**Dependence of the maximum zone-centre phonon frequency without LO shift of HfO2 (P2_1/c) on biaxial strain in the (001) plane**

At which biaxial strain in the (001) plane does the maximum zone-centre phonon frequency without LO shift of HfO2 (P2_1/c) come to 814.3 cm⁻¹, within 2.0 cm⁻¹? The question is addressed by calculations with PBEsol, carried out in VASP. Because the runs were restricted to -2.25, -1.5, -0.75 and 0 %, intermediate settings are not considered here.

Starting at 0 %, the calculation returns 768.1 cm⁻¹. Because the opening run at the extreme end of the range already produced a value below the target, the search could move in one direction only. At -0.75 % the result was 783.4 cm⁻¹. A straight line through the last two runs reaches the target at about -2.26 %. The nearest available setting is -2.25 %, which gives 813.0 cm⁻¹. The result is close enough to the target value of 814.3 cm⁻¹, so the search ends after three runs.